Among 10 crystals of space group R3, we look for an elastic constant C13 of 111.05 GPa within 2.00 GPa, computing each candidate with SevenNet-l3i5+D3(BJ) in SevenNet. For each candidate, the mean nearest-neighbour distance is known from earlier calculations. The table lists these values.

| candidate | mean nearest-neighbour distance (Å) |
|---|---|
| HfZn2SiO6 | 1.872 |
| HfZn2PbO6 | 2.035 |
| LaY2AlO6 | 2.040 |
| Al2GaInO6 | 1.914 |
| HfZn2GeO6 | 1.949 |
| HfZn2SnO6 | 2.014 |
| TiZn2PbO6 | 1.975 |
| Na2TaNbO6 | 2.024 |
| Mg2HfTiO6 | 1.971 |
| KLiNbSbO6 | 2.060 |

Among crystals of space group R3, a larger mean nearest-neighbour distance has mostly gone together with a lower elastic constant C13 in earlier results, and the search makes use of this.

Candidate one is LaY2AlO6, which yields 85.11 GPa. To raise the result, we pick TiZn2PbO6, whose mean nearest-neighbour distance is smaller at 1.975 Å. The calculation gives 112.39 GPa. With its value inside the tolerance around the target of 111.05 GPa, this crystal completes the search after two runs.